### Finding the strain along [110] under uniaxial stress that gives SnO2 (rutile) a chosen band gap

The task is to find the strain along [110] under uniaxial stress at which SnO2 (rutile) has a band gap of 4.34 eV, give or take 0.01 eV. We use HISS in the unnamed code and try one setting after another. Only -0.8, 0, +0.8 and +1.6 % are available as settings for the runs, and any answer must be chosen from among them.

Our first calculation, at 0 %, yields 4.39 eV. That lies above the target, and one run alone cannot tell us the direction. A second run at -0.8 % gives 4.45 eV. The last two runs define a straight line that crosses the target at around +0.67 %. At +0.8 %, the closest setting to that, the result is 4.34 eV. This is close enough to 4.34 eV to count as a match, so no further runs are needed. In total we made three runs.